Goal: find, among 11 crystals that contain rubidium, a crystal whose minimum direct gap is 3.807 eV within 0.200 eV. Calculations use LAK in VASP, one candidate at a time. For the structures, a prior r2SCAN relaxation was used. Already available for every candidate is the mean atomic mass, listed here.

| candidate | structure | mean atomic mass (u) |
|---|---|---|
| CsRbSnI5Br | Imm2 | 116.8 |
| RbYS2 | R-3m | 59.6 |
| RbNaF2 | P4/mmm | 36.6 |
| CsRb2ScF6 | I4/m | 46.3 |
| Rb2TaNbO6 | Pmm2 | 54.1 |
| RbAsF6 | R-3 | 34.3 |
| Rb2CdSeSO6 | R-3m | 44.6 |
| RbSn2P3O12 | R-3 | 33.8 |
| Rb3Bi | Fm-3m | 116.3 |
| Rb2PbSeSO6 | R-3m | 53.2 |
| Cs2RbAsBr6 | Fm-3m | 90.6 |

Earlier results for crystals that contain rubidium show that those with a higher mean atomic mass mostly have a smaller minimum direct gap. This guides the choice among the candidates. For CsRb2ScF6, the first candidate, the calculated minimum direct gap is 6.787 eV. Too high. Next is Cs2RbAsBr6, which has a higher mean atomic mass (90.6 u), giving 3.232 eV. The result lies below the target, so the search moves to a lower mean atomic mass. RbYS2, at 59.6 u, gives 3.562 eV. Below target, so the next pick is Rb2TaNbO6, whose mean atomic mass, 54.1 u, is lower. Result: 3.075 eV. Moving on, since the result for Rb2TaNbO6 went away from the target and does not fit the tendency. The mean atomic mass does not settle everything. With the value too low, Rb2PbSeSO6 comes next for its lower mean atomic mass of 53.2 u, and it gives 3.880 eV. Close enough to 3.807 eV. This crystal is the one, found after five runs.